For TiRu (CsCl type), we seek the biaxial strain in the (110) plane at which the Fermi velocity comes to 6.56 ×10⁵ m/s within 0.02 ×10⁵ m/s, using PBEsol calculations in VASP 6.6.1. Calculations are available only at -1.6, -0.8, 0, +0.8 and +1.6 %, so the answer must be chosen from these settings.

A first calculation at +1.6 % yields 6.48 ×10⁵ m/s. The opening run, at the outermost setting, returned a value that is too low. The remaining candidates all lie on one side of it, so +0.8 % follows, with a result of 6.57 ×10⁵ m/s.

The target of 6.56 ×10⁵ m/s is thereby reached within the tolerance, after two runs in total. Interpolating between the calculated settings, 6.56 ×10⁵ m/s itself corresponds to roughly +0.889 %.